Finding a crystal with a set Young's modulus among crystals that contain lanthanum

Among 15 crystals that contain lanthanum, the aim was a Young's modulus of 72.96 GPa to within 7.00 GPa. Each candidate was calculated in turn with SevenNet-0 in SevenNet 0.13.0.

From earlier calculations, the candidates had the following values of mean nearest-neighbour distance:

```
candidate	structure	mean nearest-neighbour distance (Å)
La2TaSbO8	Cm	2.0488
LaYSc2O6	Pmn2_1	2.1538
La3Y3Nb2O14	Pm	2.1319
NaLaZr2O6	Pmm2	2.1488
La2Ti3AuSi4	P-4m2	2.6897
LaTiFe4Si4	C2/m	2.3704
LaCeB4C4	P4/m	1.7867
LaY	P3m1	3.6175
LaCrO3	P6_3/mmc	2.0863
LaCuO3	cubic perovskite	2.0966
BaLaCu2O6	P4/mmm	2.1207
LaTiAl2O6	P4/mmm	1.9866
LaNbGe3	P6_3/mmc	2.6988
La2GaPt2As	Imm2	2.7390
La2NiSiO6	P4/mmm	1.9979
```

Earlier results for crystals that contain lanthanum showed that those with a larger mean nearest-neighbour distance mostly had a lower Young's modulus, and this guided the choice.

For the first candidate, La2TaSbO8, the Young's modulus came out as 155.04 GPa.

Too high: the next choice was La2Ti3AuSi4, whose mean nearest-neighbour distance was larger at 2.6897 Å. The result was 94.67 GPa.

Following a straight line through the last two points to a mean nearest-neighbour distance of about 2.9202 Å, we chose La2GaPt2As (2.7390 Å). The result was 46.17 GPa.

This was too low, so the next candidate had a smaller mean nearest-neighbour distance: LaNbGe3, at 2.6988 Å. It gave 76.89 GPa.

That matched the target of 72.96 GPa, so the search stopped after four runs.